I sought the pressure at which the mean nearest-neighbour distance of Os (hcp) reaches 2.674 Å within 0.001 Å, using PET-MAD-S 1.6 calculations in UPET. Calculations can be carried out only at the following settings: 0, 2.5, 5 and 7.5 GPa.

I started the search at 0 GPa, which gave 2.680 Å. The value obtained so far was too high. Since pressure usually brings the atoms closer together, I chose 5 GPa as the next setting, which gave 2.668 Å. The last two runs, joined by a straight line, point to about 2.5 GPa. At 2.5 GPa, the closest available setting, I obtained 2.674 Å. The result agrees with the target within the tolerance, and the search was complete after three runs.